# Search over biaxial strain in the (001) plane for the c-axis phonon-limited resistivity at 300 K of Rh (fcc)

Target: a c-axis phonon-limited resistivity at 300 K of 4.61 μΩ cm for Rh (fcc), within 0.04 μΩ cm. Setting varied: biaxial strain in the (001) plane. Method: PBEsol in the unnamed plane-wave code. Values are available at -1.5, -0.75, +0.75 and +1.5 %. Other settings have no entries.

Run 1 is at -1.5 %. The result is 3.82 μΩ cm.
At the end setting of the first run, the value was too low. So the search can only move one way. -0.75 % comes next, with a result of 3.96 μΩ cm.
The last step helped, but not enough. Next is +0.75 %. It gives 4.35 μΩ cm.
By a straight line through the last two points, the target lies at about +1.75 %. Nearest setting: +1.5 %. Result: 4.62 μΩ cm.
The result is within the tolerance, so no further run is needed.